A hunt through crystals that contain gallium for a given band gap

Which of 11 crystals that contain gallium has a band gap of 1.85 eV, within 0.10 eV? We calculate the band gap of one candidate at a time with PBE in SIESTA. All calculations start from crystal structures that PBEsol has already relaxed.

Below, each candidate appears with its known mean atomic mass.

```
candidate   structure  mean atomic mass (u)
GaAgSn           I4mm                    99
GaIn3S4          Cmmm                    68
TaGaGeC          P3m1                    84
AlGa2InAs4      P-4m2                    73
AlGaIn6N8          Cm                    56
MgGa2O4        spinel                    33
AlGaIn2O6       P-6m2                    42
YAl2GaO6           R3                    31
SrZrGa2O6         R32                    41
Hf6Ga2Re        P-62m                   155
VGaGe2           P3m1                    66
```

In earlier results for crystals that contain gallium, candidates whose mean atomic mass is higher mostly have a band gap that is smaller. This guides which one the search tries. For TaGaGeC, the first candidate, the calculation returns 0.00 eV. Too low. We turn to SrZrGa2O6, whose mean atomic mass is lower at 41 u, and obtain 3.18 eV. A linear estimate from the last two results points to a mean atomic mass near 59 u. The closest candidate left is AlGaIn6N8, at 56 u, which yields 0.55 eV. A linear estimate places the target at a mean atomic mass of about 49 u. The candidate nearest to that is AlGaIn2O6, at 42 u, and it gives 1.87 eV. This is the crystal the search is after, found after four runs.